### Which of the crystals that contain nitrogen has the wanted density of states near the Fermi level

The search covers 13 crystals that contain nitrogen and seeks a density of states near the Fermi level of 0.526 states/eV per atom, within 0.020 states/eV per atom. Each step is one r2SCAN calculation in VASP 6.6.1.

Each candidate's volume per atom, as found in earlier calculations, is given in the table.

\begin{tabular}{lrr}
\hline
candidate & structure & volume per atom (Å³) \\
\hline
Ga2AsN & Pmn2\_1 & 16.32 \\
Ti3NO2 & P-3m1 & 9.72 \\
Ta2CN & C2/m & 10.96 \\
Ti2MoN3 & Immm & 9.70 \\
Zr3V2N5 & Immm & 11.19 \\
TaNbN2 & Imm2 & 10.84 \\
CoN & zinc blende & 9.39 \\
ZrNb2N3 & Immm & 11.23 \\
TaN & P-62m & 11.42 \\
HfGeN2 & P4/mmm & 11.74 \\
Ag2HN & R3m & 13.26 \\
ZrAlMoN3 & I4mm & 10.26 \\
Ta3CN2 & Amm2 & 11.67 \\
\hline
\end{tabular}

The choice uses a trend from earlier results for crystals that contain nitrogen: where the volume per atom is larger, the density of states near the Fermi level is mostly lower.

The search starts with ZrNb2N3, which gives 0.326 states/eV per atom.

The value falls short of the target, so the choice moves to a smaller volume per atom. CoN (9.39 Å³) gives 0.720 states/eV per atom.

By a straight line through the last two points, the target lies near a volume per atom of 10.30 Å³. ZrAlMoN3, with 10.26 Å³, comes closest and gives 0.440 states/eV per atom.

The last two results give a linear estimate of about 9.99 Å³ for the volume per atom. Among the rest, Ti3NO2 (9.72 Å³) is nearest. It gives 0.534 states/eV per atom.

That is the crystal we were looking for, found after four runs.